# Control of change in volume per atom in CdSnO2 (P2_1/m) by pressure

In this example, runs with PET-MAD-S 1.6+D3(BJ) in UPET 0.3.1 are made at different settings of pressure until the change in volume per atom of CdSnO2 (P2_1/m) lies within 0.600 % of -10.514 %. Only the settings 3, 6, 9 and 12 GPa can be computed.

The first run, at 6 GPa, gives -8.864 %. The value is too high. To learn which way it moves, a second run is made at 3 GPa, and the result is -5.253 %.

The value moved away from the target, so the direction is reversed. At 9 GPa the result is -11.664 %. The search ends without a match. Between the neighbouring settings 6 GPa and 9 GPa the result passes the target of -10.514 %, yet both results lie outside the tolerance. 9 GPa comes closest, at -11.664 %. Linear interpolation puts the target at about 7.8 GPa.